From 11 oxygen vacancies, a crystal is to be identified whose defect formation energy is 6.329 eV, within 0.200 eV. The defect formation energy is obtained one candidate at a time from PBE calculations in Quantum ESPRESSO.

The maximum shift of a host atom of each candidate is known from earlier calculations and is listed below.

| candidate | crystal structure | defect | max. shift of a host atom (Å) |
|---|---|---|---|
| HfSiO4 | I-4m2 | O vacancy, +1% biaxial strain in the (001) plane, cell of 23 atoms | 0.3 |
| BiSbAs2O10 | P-1 | O vacancy (site 3 of 5), cell of 27 atoms | 0.3 |
| La3YO6 | P3m1 | O vacancy (site 3 of 6), cell of 29 atoms | 0.1 |
| BaZrO3 | P4/mmm | O vacancy (site 1 of 2), +1.5% biaxial strain in the (001) plane, cell of 29 atoms | 0.0 |
| Cd2SeSO8 | Pm | O vacancy (site 2 of 6), cell of 23 atoms | 0.4 |
| V2Mn2O7 | C2/m | O vacancy (2-fold site), cell of 32 atoms | 0.4 |
| BeSO4 | I-4 | O vacancy, cell of 29 atoms | 0.3 |
| YTaO4 | P2/c | O vacancy (4-fold site), cell of 23 atoms | 0.1 |
| CuO | P4_2/mmc | O vacancy, cell of 31 atoms | 0.2 |
| InAgO2 | R-3m | O vacancy, cell of 27 atoms | 0.5 |
| Mg2ZnCdO4 | P4/mmm | O vacancy (next to 4 Mg and 2 Zn), cell of 31 atoms | 0.3 |

Among oxygen vacancies, the defect formation energy has in earlier results mostly fallen as the maximum shift of a host atom rises, and the search is guided accordingly.

The first candidate is the O vacancy in InAgO2, whose defect formation energy comes out as 2.865 eV.

As the value falls short of the target, the next candidate should have a smaller maximum shift of a host atom. This is the O vacancy in HfSiO4, at 0.3 Å, which gives 5.872 eV.

To raise the result, the search moves to a smaller maximum shift of a host atom: the O vacancy in CuO, with 0.2 Å, gives 0.719 eV.

The value for the O vacancy in CuO departs from the target, contrary to expectation from the maximum shift of a host atom. Other factors evidently play a part. The search proceeds. Since the value is too low, a candidate with a smaller maximum shift of a host atom is chosen, namely the O vacancy in La3YO6 (0.1 Å). The calculation gives 6.005 eV.

The value is too low. Taking the O vacancy in BaZrO3 next, whose maximum shift of a host atom is 0.0 Å and thus smaller, gives 6.442 eV.

The search is thus complete: this crystal meets the requirement within the tolerance.